Setting strain along [010] under uniaxial stress for a target density in YZnIn (Imma)

Which strain along [010] under uniaxial stress gives YZnIn (Imma) a density of 6.44 g/cm³? The tolerance is 0.01 g/cm³. Runs with revPBE in SIESTA settle this. Only the settings -3, -1.5, 0, +1.5 and +3 % are available for runs.

Run one is at -3 %. It gives 6.59 g/cm³.

The value so far is too high. It is known that stretching a crystal usually lowers its density. The next setting is chosen on the side this points to. That setting is 0 %. It gives 6.48 g/cm³.

Drawing a straight line through the last two results gives about +1.1 %. The closest setting available is +1.5 %. It yields 6.44 g/cm³.

This value counts as a match for the target of 6.44 g/cm³. The search ends here.